This section identifies which of 9 crystals that contain lead has a Fermi velocity of 9.298 ×10⁵ m/s, within 0.200 ×10⁵ m/s. The Fermi velocity is calculated for one candidate at a time with PBE in Quantum ESPRESSO 7.5.

From earlier calculations, the candidates have the following values of mean nearest-neighbour distance.

| candidate | mean nearest-neighbour distance (Å) |
|---|---|
| GePb (zinc blende) | 2.789 |
| MgPb (C2/m) | 3.191 |
| MgPb3 (P-6m2) | 3.319 |
| HgPb (R-3m) | 3.346 |
| HgPbTe2 (R-3m) | 3.147 |
| SiPb3 (R3m) | 2.803 |
| LaPbP (P-6m2) | 3.011 |
| SiGe2Pb (R3m) | 2.516 |
| LiPb (CsCl type) | 3.097 |

In earlier work on crystals that contain lead, crystals with a larger mean nearest-neighbour distance were mostly found to have a higher Fermi velocity. The search uses this tendency to select candidates.

Calculated first, LaPbP has a Fermi velocity of 5.075 ×10⁵ m/s. Since the result is too low, HgPb is chosen next for its larger mean nearest-neighbour distance (3.346 Å). Its calculation yields 9.782 ×10⁵ m/s. A linear estimate from the last two results puts the target near a mean nearest-neighbour distance of 3.312 Å. The nearest remaining candidate is MgPb3, at 3.319 Å, which yields 10.698 ×10⁵ m/s. Contrary to the guide, the result for MgPb3 lies further from the target. The mean nearest-neighbour distance alone does not decide the outcome, so the search proceeds. A result above the target calls for a crystal with a smaller mean nearest-neighbour distance. The next candidate, MgPb (3.191 Å), gives 9.189 ×10⁵ m/s. This crystal is therefore the one sought, and the search ends.